**A search over crystals of space group P4/mmm for a set mean nearest-neighbour distance**

The task is to find, among 15 crystals of space group P4/mmm, a crystal whose mean nearest-neighbour distance is 2.4038 Å. A deviation of 0.0400 Å is allowed. The calculations use PBEsol in VASP, one crystal after another. The mean atomic mass is known in advance for each crystal. Here are the values.

| candidate | mean atomic mass (u) |
|---|---|
| Cs2LiBiCl6 | 69.4 |
| LaYIn2O6 | 55.3 |
| Ca2TaAlO6 | 38.4 |
| Fe3Co2Pd | 65.3 |
| KScCo2O6 | 29.8 |
| La2GaBiBr3 | 113.7 |
| CdSb | 117.1 |
| TaCo2Rh | 100.4 |
| NiSi2 | 38.3 |
| Ba2ZrSnS6 | 67.7 |
| K2NbBiO6 | 47.6 |
| PtIr | 193.7 |
| BaHf2PbS6 | 89.4 |
| YBi2IO4 | 87.2 |
| CuScO2 | 35.1 |

Earlier results for crystals of space group P4/mmm show that those with a higher mean atomic mass mostly have a larger mean nearest-neighbour distance. We use this to choose the next candidate.

Start with KScCo2O6. Its mean nearest-neighbour distance is 1.9716 Å. This is too low. So we pick a crystal with a higher mean atomic mass: YBi2IO4, with 87.2 u. It gives 2.4220 Å. This is the crystal sought. We found it after two runs.